At which strain along [1-100] under uniaxial stress does the density of Ti2CN (R-3m) reach 5.023 g/cm³, within 0.007 g/cm³? We answer this with PBE calculations in GPAW. The choice is restricted to the settings 0, +1.5, +3 and +4.5 %, since runs are possible at these values only.

A first calculation at 0 % yields 5.108 g/cm³. It is well established that stretching a crystal usually lowers its density. With the current value too high, the sensible next choice is +3 %, and it yields 5.019 g/cm³. Since this lies within the tolerance, no further runs are needed.